The question is which of 13 crystals of three elements has a minimum direct gap of 5.04 eV, within 0.10 eV. The minimum direct gap is calculated with PBE+D4 in VASP, for one candidate at a time. Earlier calculations give the formation energy for every candidate. They are listed below.

| candidate | structure | formation energy (eV/atom) |
|---|---|---|
| Al5CuS8 | F-43m | -1.139 |
| BiClO | P4/nmm | -1.433 |
| Cd2BrCl3 | P3m1 | -1.167 |
| ZnCdSe2 | P-4m2 | -0.601 |
| Ba2BeN2 | I4/mmm | -0.818 |
| Ba2ZnN2 | I4/mmm | -0.570 |
| BiTeI | P3m1 | -0.513 |
| KAgI2 | P-3m1 | -0.996 |
| Li2MgO2 | P-3m1 | -2.264 |
| Li6Br3N | Fm-3m | -1.184 |
| MgHgS2 | P3m1 | -0.863 |
| CaCdBr4 | P2/m | -1.699 |
| GaInSe2 | R3m | -0.481 |

Among crystals of three elements, the formation energy and the minimum direct gap mostly move in opposite directions. So a higher formation energy points to a smaller minimum direct gap. This guides the next choice. The search starts with Al5CuS8. It gives 1.58 eV. Since this is too low, Li2MgO2 is chosen next. Its formation energy, -2.264 eV/atom, is lower. It gives 5.00 eV. So this crystal meets the target of 5.04 eV. The search stops.